The biaxial strain in the (0001) plane is to be found at which ScTaMn4 (P-6m2) has a density of 9.458 g/cm³, within 0.010 g/cm³. Calculations are done with PBEsol in VASP 6.6.1. Runs are restricted to the settings 0, +0.8, +1.6 and +2.4 %.

The search begins at 0 %, which gives 9.527 g/cm³. The value so far is too high. Since stretching a crystal usually lowers its density, +1.6 % was run next. It gave 9.379 g/cm³. The last two runs, joined by a straight line, point to about +0.75 %. At +0.8 %, the nearest available, 9.452 g/cm³ is obtained. This is close enough to the target. The search was completed in three runs.

The runs are collected in the following table, in the order in which they were carried out.

| strain (%) | density (g/cm³) |
|---|---|
| 0 | 9.527 |
| 1.6 | 9.379 |
| 0.8 | 9.452 |